### Tuning the biaxial strain in the (001) plane to reach a chosen in-plane stress for Cu3HgC (Pm-3m)

For Cu3HgC (Pm-3m), the question was which biaxial strain in the (001) plane would bring the in-plane stress to −3.615 GPa, within 0.600 GPa. Runs with PBE in SIESTA 5.4.2 were made to settle it. Calculations were limited to the settings -2.4, -1.2, +1.2 and +2.4 %.

The search started with a run at −2.4 %, which gave −6.949 GPa.
At this stage the value was too low. It is known that more stretching needs more tensile stress. The search therefore continued with +1.2 %, and the result was 2.902 GPa.
Drawing a straight line through the last two results, we estimated the target at about −1.2 %. We ran at −1.2 %, the nearest available setting, and obtained −3.315 GPa.
With the result inside the tolerance around the target of −3.615 GPa, the search finished after three runs.